Target maximum gap near the Fermi level among indium-doped crystals

Candidates are taken from 13 indium-doped crystals and calculated one by one with the unnamed plane-wave code at the PBEsol level, until one has a maximum gap near the Fermi level within 0.100 eV of 3.387 eV.

Values of the distance to the site's neighbours, known from earlier calculations, are:

| candidate | crystal structure | defect | mean distance to neighbours (Å) |
|---|---|---|---|
| SrSiO3 | C2/c | In-doped, cell of 30 atoms | 2.027 |
| ScZn3AlO6 | R3m | In-doped, cell of 44 atoms | 2.100 |
| Zn2Cd2SeS3 | R3m | In-doped, cell of 32 atoms | 2.537 |
| Zn2Ge2As3P | C2 | In-doped, cell of 32 atoms | 2.568 |
| Mg5Zn2O7 | C2/m | In-doped, cell of 42 atoms | 2.210 |
| MgGeO3 | R-3 | In-doped, cell of 40 atoms | 2.201 |
| MgCd2Se3 | Cmc2_1 | In-doped, cell of 24 atoms | 2.689 |
| ZrHf3O8 | Pmm2 | In-doped, cell of 24 atoms | 2.098 |
| Sc6TeO12 | R-3 | In-doped, cell of 38 atoms | 2.179 |
| Mg2Zn2Hg3Te7 | Cm | In-doped, cell of 28 atoms | 2.879 |
| CaGe2O5 | Pbam | In-doped, cell of 32 atoms | 2.105 |
| ZnAlGaSe4 | I-4 | In-doped, cell of 35 atoms | 2.588 |
| CaHgSO | P6_3mc | In-doped, +1.6% biaxial strain in the (0001) plane, cell of 32 atoms | 2.215 |

The choice of the next candidate follows a trend seen in earlier results for indium-doped crystals: a larger distance to the site's neighbours mostly comes with a smaller maximum gap near the Fermi level.

1. The search starts with In-doped SrSiO3, which gives 3.691 eV.
2. Since the value is above the target, In-doped ZrHf3O8 is chosen for its larger distance to the site's neighbours (2.098 Å). Result: 3.951 eV.
3. The result for In-doped ZrHf3O8 moved away from the target, contrary to the rule of thumb. Distance to the site's neighbours is therefore not the only factor. Since the value is above the target, In-doped Mg5Zn2O7 is chosen for its larger distance to the site's neighbours (2.210 Å). Result: 2.532 eV.
4. Linear estimate from the last two results: distance to the site's neighbours ≈ 2.143 Å. Nearest remaining candidate: In-doped Sc6TeO12 (2.179 Å), result 3.348 eV.

This crystal fits the search, which ends after four runs.